Selecting from crystals of space group P6_3mc by elastic constant C11

This search asks which of 9 crystals of space group P6_3mc reaches an elastic constant C11 of 65.66 GPa, within 4.00 GPa. The elastic constant C11 is computed for a single candidate at each step, with rev-vdW-DF2 in VASP. Earlier calculations give the mean nearest-neighbour distance of each candidate, listed below.

```
candidate	mean nearest-neighbour distance (Å)
Ga2TeSe	2.52
Al2TeSe	2.57
MoTeSe	2.61
MoTeS	2.53
SnSe	2.76
ZrS2	2.57
In2TeSe	2.77
PbSe	2.83
NbTeSe	2.67
```

For crystals of space group P6_3mc, earlier results suggest a simple guide: a larger mean nearest-neighbour distance usually comes with a lower elastic constant C11.

Our first calculation is for In2TeSe, and it gives an elastic constant C11 of 52.49 GPa. We need to go up, so we try a smaller mean nearest-neighbour distance: SnSe at 2.76 Å, which gives 66.78 GPa. That matches the target of 65.66 GPa, so this is the crystal we were looking for, found after two runs.